We look for the number of layers that brings the band gap of SnSeS (P3m1) to 1.433 eV within 0.030 eV, using HSE06@PBE in GPAW. Before these calculations, PBE+D3(BJ) relaxes the crystal structures. Only 1, 2, 3 and 4 layers are available as settings for the runs.

The first run, at 1 layer, gives 1.591 eV. The run at the extreme setting returns a value above the target. This leaves settings on one side only, and the next candidate there is 2 layers. It yields 1.449 eV. We accept this result, since it falls within the tolerance around the target 1.433 eV. The search ends after two runs.